Biaxial strain in the (100) plane as a control parameter for the minimum direct gap of LaTaSiGeO8 (I-4m2)

The biaxial strain in the (100) plane at which the minimum direct gap of LaTaSiGeO8 (I-4m2) reaches 3.117 eV, within 0.010 eV, was determined from PBE calculations performed with CP2K. The search is limited to the values -1.5, -0.75, 0, +0.75 and +1.5 %, at which calculations can be performed.

A first run at 0 % gave 3.067 eV. As the result fell short of the target and one run does not indicate the direction, a second calculation was performed at -1.5 %, yielding 3.179 eV. Linear estimation from the last two runs gives approximately -0.67 %. The calculation was therefore performed at -0.75 %, the nearest setting available, and gave 3.120 eV. This result agrees with the target within the tolerance, so that no further runs were required.